At which strain along [100] under uniaxial stress does the volume per atom of CoNi2Ru (Cc) come to 11.715 Å³, within a tolerance of 0.010 Å³? To answer this, a series of PBE calculations was run in VASP 6.6.1. Calculations are available only at -2.4, -1.2, 0, +1.2 and +2.4 %, so the answer can be given only in terms of these settings.

Starting at +1.2 %, the first run returns 11.783 Å³. The present value is too high. Given that stretching a crystal usually gives it more volume, the appropriate step is towards -1.2 %, and the run at that setting returned 11.652 Å³.

The last two runs, joined by a straight line, suggest that the target lies at about 0.0 %. The next run therefore uses 0 %, the nearest setting available, and gives 11.719 Å³. The result is thus within the tolerance, which concludes the search after three runs.